**The biaxial strain in the (001) plane that gives Ba3ZrTi2O9 (P4mm) a chosen mean nearest-neighbour distance**

Runs with PBEsol in VASP search for the biaxial strain in the (001) plane that brings the mean nearest-neighbour distance of Ba3ZrTi2O9 (P4mm) to 2.1009 Å, within 0.0040 Å. The available settings are -3.6, -2.4, -1.2 and 0 %, and nothing in between can be run.

The first run, at -1.2 %, gives 2.1279 Å. Current value: too high. It is known that stretching a crystal usually moves its atoms apart. Accordingly, -3.6 % comes next and gives 2.0914 Å.

Between -3.6 % and -1.2 % the value crosses the target. A run at -2.4 %, which lies between, gives 2.1089 Å. Between -3.6 % and -2.4 %, two neighbouring settings, the result passes 2.1009 Å. Neither is close enough. -2.4 % is nearest, with 2.1089 Å. By a straight line, the target would be reached at about -2.9 %.

Every run mentioned so far is collected in the following table, first to last.

| strain (%) | mean nearest-neighbour distance (Å) |
|---|---|
| -1.2 | 2.1279 |
| -3.6 | 2.0914 |
| -2.4 | 2.1089 |